Calculations with PBEsol in VASP 6.6.1 were used to establish at which biaxial strain in the (001) plane the volume per atom of InAu3Bi (P2/m) comes to 22.134 Å³, with a tolerance of 0.010 Å³. No settings other than -3, -2, -1 and 0 % are accessible in the calculations.

The search was started at 0 %, where a value of 22.311 Å³ was obtained. Because stretching a crystal usually gives it more volume, a result that is too high indicates on which side the next setting lies. -2 % was therefore run, giving 22.137 Å³. This is within the tolerance of the target, and the search was ended after two runs.